The task is to find a crystal with a maximum atomic spin moment of 4.22 μB, within 0.07 μB, among 9 films that contain manganese. Calculations run one by one with r2SCAN in the unnamed plane-wave code. The input structures had been relaxed with LDA first.

Earlier calculations give the density of states near the Fermi level for every candidate. These values are listed here.

```json
[
  {"candidate": "Mg2MnZn3S6(110)", "crystal structure": "–", "film": "7 Å, Mg at the surface", "DOS within 0.2 eV of the Fermi level (states/eV per atom)": 0.051},
  {"candidate": "Mn2SeO3(100)", "crystal structure": "–", "film": "9 Å, Se at the surface", "DOS within 0.2 eV of the Fermi level (states/eV per atom)": 0.296},
  {"candidate": "Mn2SO3(100)", "crystal structure": "–", "film": "9 Å, S at the surface", "DOS within 0.2 eV of the Fermi level (states/eV per atom)": 0.132},
  {"candidate": "MnMoN2(11-20)", "crystal structure": "P6_3/mmc", "film": "4.2 Å", "DOS within 0.2 eV of the Fermi level (states/eV per atom)": 0.611},
  {"candidate": "NbMnGe(10-10)", "crystal structure": "P-62m", "film": "11.0 Å", "DOS within 0.2 eV of the Fermi level (states/eV per atom)": 0.619},
  {"candidate": "MnRhP4(110)", "crystal structure": "P2/m", "film": "9.7 Å", "DOS within 0.2 eV of the Fermi level (states/eV per atom)": 0.341},
  {"candidate": "MnZnS2(110)", "crystal structure": "P4/mmm", "film": "9.8 Å", "DOS within 0.2 eV of the Fermi level (states/eV per atom)": 0.217},
  {"candidate": "MnZn3Sn2S6(110)", "crystal structure": "–", "film": "7 Å, Sn at the surface", "DOS within 0.2 eV of the Fermi level (states/eV per atom)": 0.104},
  {"candidate": "CaMn2AsP(11-20)", "crystal structure": "P3m1", "film": "7.5 Å", "DOS within 0.2 eV of the Fermi level (states/eV per atom)": 0.578}
]
```

Earlier results for films that contain manganese show a trend. Those with a higher density of states near the Fermi level mostly have a smaller maximum atomic spin moment. This guides the choice of the next candidate. Starting candidate: MnMoN2(11-20), with 2.39 μB. The result is below the target. MnZnS2(110) has a lower density of states near the Fermi level (0.217 states/eV per atom) and is tried next. It gives 4.18 μB. This crystal fits. The search is complete after two runs.